## Finding the biaxial strain in the (110) plane for a target volume per atom in KZnF3 (cubic perovskite)

We look for the biaxial strain in the (110) plane that brings the volume per atom of KZnF3 (cubic perovskite) to 13.71 Å³ (tolerance 0.03 Å³), calculating with PBEsol in VASP. The calculations can be run at -1.2, 0, +1.2 and +2.4 % and at no other settings.

At 0 %, the calculation gives 13.37 Å³. The value so far is too low. Since stretching a crystal usually gives it more volume, the next setting is +2.4 %, which gives 13.73 Å³. This is within the tolerance, so the search ends. Between the runs, exactly 13.71 Å³ corresponds to about +2.27 %.